Selecting from crystals of three elements by band gap

Using PBE+D4 in CP2K 2026.2, we calculate the band gap of 15 crystals of three elements one by one until a value of 1.91 eV, within 0.20 eV, is found. The geometries were taken from a preceding relaxation with r2SCAN.

As a guide, the known values of the mean atomic mass are listed below for each candidate.

```
candidate         mean atomic mass (u)
Mg2SiO4 (spinel)                    20
NaCuSe (P4/nmm)                     55
Mg2SiO4 (Pnma)                      20
MgCd3O4 (Pm-3m)                     53
Ga2BP3 (Imm2)                       41
CuPN2 (I-42d)                       31
MgCdO2 (P4/mmm)                     42
BaCd2P2 (P-3m1)                     85
ZnCS3 (R-3c)                        35
AlGa4P5 (Imm2)                      46
AlGa2Sb3 (I-4m2)                    89
CaZn3O4 (I-42m)                     38
ZnCO3 (R-3c)                        25
Na2TeO3 (Pma2)                      37
Zn3CdO4 (I-42m)                     47
```

For crystals of three elements, earlier results indicate that the band gap is mostly smaller when the mean atomic mass is higher. The search makes use of this.

Starting with Mg2SiO4 (Pnma), we obtain a band gap of 4.90 eV. The value exceeds the target, so we turn to a higher mean atomic mass and calculate NaCuSe (55 u), which yields 0.00 eV. From the last two results, a linear estimate suggests a mean atomic mass of about 41 u. We therefore calculate Ga2BP3, whose mean atomic mass of 41 u is the closest left, and obtain 0.82 eV. With the result below the target, we continue with CuPN2, whose mean atomic mass is lower at 31 u. It gives 1.83 eV. This value agrees with the target of 1.91 eV within the tolerance, so this crystal is the one looked for.